### Screening crystals that contain bromine for a target band gap

Among 11 crystals that contain bromine, we seek one with a band gap of 2.61 eV (within 0.10 eV). Candidates are calculated singly, with PBE in FLEUR, until one meets this. All structures had first been relaxed with r2SCAN, and the calculations were then done on them. The table below gives the mean atomic mass of each candidate, which is known in advance.

| candidate | structure | mean atomic mass (u) |
|---|---|---|
| Li2BrCl | P4/mmm | 32.3 |
| InBr | Cmcm | 97.4 |
| Cs2YAgBr6 | Fm-3m | 94.2 |
| Pb4IBr7 | Cm | 126.3 |
| Zn2AsBr | R-3m | 71.4 |
| RbBr | rock salt | 82.7 |
| K2PtBr6 | Fm-3m | 83.6 |
| LaBr3 | P6_3/m | 94.7 |
| PbBr2 | rutile | 122.3 |
| Ca4IBr7 | Cm | 70.5 |
| NaBr | rock salt | 51.4 |

Within crystals that contain bromine, earlier calculations suggest that a higher mean atomic mass usually comes with a smaller band gap. That tendency guides which candidate is tried next.

1. We start with Pb4IBr7. Its band gap is 2.48 eV.
2. The result is below the target. We therefore move to a lower mean atomic mass and take PbBr2 (122.3 u), which gives 2.55 eV.

Since this agrees with 2.61 eV, the crystal sought has been found, after two runs.